Determination of the share of Ga replaced by Al at which GaSb (zinc blende) reaches a target volume per atom

The question is at which share of Ga replaced by Al the volume per atom of GaSb (zinc blende) equals 28.067 Å³, to within 0.030 Å³. It is answered by LDA calculations carried out in CP2K 2026.2. Runs are available only at the following settings: 0, 25, 50, 75 and 100 %.

Starting at 25 %, the result is 27.924 Å³. Since the value falls short of the target and a single point gives no slope, a run at 0 % follows. Result: 27.760 Å³. A straight line through the two most recent results crosses the target at approximately 47 %. Calculated at 50 %: 28.085 Å³. This meets the target within the tolerance, which concludes the search.